I used PET-OMat-S in UPET to find which of 9 crystals of space group P-4m2 reaches a minimum optical phonon frequency of 37.9 cm⁻¹. The tolerance was 3.0 cm⁻¹, and each run covered one candidate. Each candidate's bulk modulus is known from earlier calculations, as follows:

```
candidate,bulk modulus (GPa)
Nb6AlPt,166
Cd2TeS,43
TaSiC2,189
Zn2TeS,52
RbScCuN2,53
Hg2TeS,41
LiNd2AgBi4,49
Ga2AsP,66
TiNbAl3Co3,147
```

Earlier results tell us something about crystals of space group P-4m2. When the bulk modulus is higher, the minimum optical phonon frequency is mostly higher too. I relied on that.

The search began with Hg2TeS. That gives 18.9 cm⁻¹. The value is too low. Next came RbScCuN2, with a higher bulk modulus of 53 GPa. That gives 47.7 cm⁻¹. Joining the last two results with a straight line, the target falls at a bulk modulus of about 49 GPa. Of the remaining crystals, LiNd2AgBi4 is closest, at 49 GPa. It gives 39.3 cm⁻¹. So this is the crystal that meets 37.9 cm⁻¹.